**The work function of films with (10-10) faces that contain nickel and a search for a target value**

We search 9 films with (10-10) faces that contain nickel for one with a work function of 4.18 eV. A deviation of up to 0.04 eV is accepted. Each candidate is calculated in turn with r2SCAN in the unnamed code.

We already have the mean nearest-neighbour distance of each candidate from earlier calculations. The values are as follows.

```
candidate        crystal structure                     film  mean nearest-neighbour distance (Å)
CoNiSi4(10-10)                R-3m                    6.5 Å                                2.273
MgGa3Ni4(10-10)               R-3m                    5.9 Å                                2.396
FeCo8Ni3(10-10)              P-31m                    7.4 Å                                2.374
ThInNi(10-10)                P-62m                   18.8 Å                                2.799
HfGaNi(10-10)                P-62m                   17.6 Å                                2.538
NiRu4(10-10)                     –  12 Å, Ni at the surface                                2.565
NiCu(10-10)                   R-3m                    4.3 Å                                2.369
Nb2Al3Ni(10-10)           P6_3/mmc                    4.4 Å                                2.510
Ni2Cu7(10-10)                P-31m                    3.7 Å                                2.389
```

We use a rule from earlier results for films with (10-10) faces that contain nickel. In these crystals, the work function mostly falls as the mean nearest-neighbour distance rises. So a larger mean nearest-neighbour distance points to a smaller work function.

The first crystal tried is HfGaNi(10-10). The result is 4.05 eV.

The value lies below the target. So the next candidate should have a smaller mean nearest-neighbour distance. We take Nb2Al3Ni(10-10), whose mean nearest-neighbour distance is 2.510 Å. The result is 4.11 eV.

The value is too low. We therefore choose a crystal with a smaller mean nearest-neighbour distance. That crystal is MgGa3Ni4(10-10), with 2.396 Å. It gives 4.17 eV.

This value is close enough to 4.18 eV. The search is complete after three runs.